# Tuning the density of WSiGeO6 (P2) by biaxial strain in the (001) plane

The target is a density of 4.380 g/cm³ for WSiGeO6 (P2), within 0.010 g/cm³. We calculate with PBE in VASP 6.6.1 to locate the biaxial strain in the (001) plane that gives it. Runs are available at -2, -1, 0, +1 and +2 % and at no other setting.

The search begins at +2 %, which gives 4.164 g/cm³. With the value too low, the study turns to the side that the physics favours, because stretching a crystal usually lowers its density. It runs 0 % and obtains 4.266 g/cm³.

A straight line through the two latest points meets the target near −2.2 %. At −2 %, the closest available setting, we obtain 4.377 g/cm³. This meets the target: at −2 %, the value is 4.377 g/cm³, after three runs in total.